At which pressure does the maximum zone-centre phonon frequency without LO shift of HfN (rock salt) come to 532.27 cm⁻¹, within 1.00 cm⁻¹? This is answered with PBEsol in VASP. Values can be obtained at 0, 1.5, 3 and 6 GPa, but not in between.

The first run, at 3 GPa, gives 521.95 cm⁻¹. This is below the target. A second run, at 1.5 GPa, is needed to find the direction. It gives 516.94 cm⁻¹. A straight line through the last two points crosses the target at about 6.1 GPa. The run at 6 GPa, the nearest setting, gives 531.67 cm⁻¹. This meets the target of 532.27 cm⁻¹ within the tolerance. The search is complete.